# Which biaxial strain in the (001) plane gives GaIn2As3 (I-4m2) the wanted maximum zone-centre phonon frequency without LO shift

The target was a maximum zone-centre phonon frequency without LO shift of 239.5 cm⁻¹ for GaIn2As3 (I-4m2), within 0.4 cm⁻¹, reached by varying the biaxial strain in the (001) plane. The calculations used PBE+D4 in CP2K. Runs were possible only at -1.2, 0, +1.2 and +2.4 %.

At 0 %, the first run gave 237.5 cm⁻¹.

One run below the target left the direction open, so the next was made at +2.4 %. It gave 245.9 cm⁻¹.

Since the results at 0 % and +2.4 % bracketed the target, +1.2 % was tried next and gave 239.7 cm⁻¹.

That met the target of 239.5 cm⁻¹ within the tolerance, which closed the search.